### ThP2 (Pnma): finding the share of Th replaced by Y that gives a chosen maximum zone-centre vibration frequency

We want to find the share of Th replaced by Y at which ThP2 (Pnma) has a maximum zone-centre vibration frequency of 348 cm⁻¹, allowing a tolerance of 2 cm⁻¹. The calculations use PET-OMat-S in UPET. We were able to run the calculations at 0, 25, 50 and 75 %, and at no other settings.

A first calculation at 75 % gives a value of 305 cm⁻¹. Since the value from the first run is too low and that run already used the end of the range, every remaining candidate lies on one side. The next candidate, 25 %, gives 338 cm⁻¹.

Based on a linear estimate through the last two runs, the target should lie at about 10 %. At 0 %, the nearest available setting, the result is 349 cm⁻¹. This is within the tolerance, and the search ends with three runs in total.